Which of 8 crystals that contain boron has an effective hole mass of 0.4 mₑ, within 0.1 mₑ? The effective hole mass is calculated with r2SCAN+D4 in the unnamed plane-wave code, one candidate at a time.

For each candidate, the band gap was obtained in earlier calculations. The values are collected here.

| candidate | structure | band gap (eV) |
|---|---|---|
| InAg2BS4 | I-4 | 1.5 |
| B3PN2 | Cmc2_1 | 3.3 |
| GaBAsN | P-6m2 | 0.3 |
| B2PN | P-6m2 | 0.6 |
| B2PN | Pmn2_1 | 0.5 |
| Ga2BP3 | Imm2 | 1.0 |
| SiBPN4 | R3 | 4.8 |
| B6P5N | P31m | 1.0 |

Earlier results for crystals that contain boron show that those with a larger band gap mostly have a larger effective hole mass, and this guides the choice.

First, GaBAsN is calculated, giving 0.1 mₑ. Since the result is too low, we pick a crystal with a larger band gap, namely InAg2BS4 (1.5 eV), and get 0.8 mₑ. With the value above the target, B2PN (Pmn2_1) is chosen for its smaller band gap of 0.5 eV. It yields 0.3 mₑ. Here the search ends, since this is the crystal we wanted.